Our goal: tune the biaxial strain in the (0001) plane until the mean nearest-neighbour distance of Al4Te2SeS (P3m1) comes to 2.5235 Å, to within 0.0010 Å. Each run is a PBE+D3(BJ) calculation done in GPAW. The settings we can run are -1.6, -0.8, 0, +0.8 and +1.6 %, and those are the only ones available to us.

We begin at 0 %, which gives 2.5173 Å. The result is too low. It helps to recall that stretching a crystal usually moves its atoms apart. Following that, we try +1.6 %, which gives 2.5302 Å. The linear estimate from the last two runs is about +0.77 %. We take +0.8 %, the nearest setting we have, which gives 2.5237 Å. This is close enough to 2.5235 Å, and we can stop after three runs.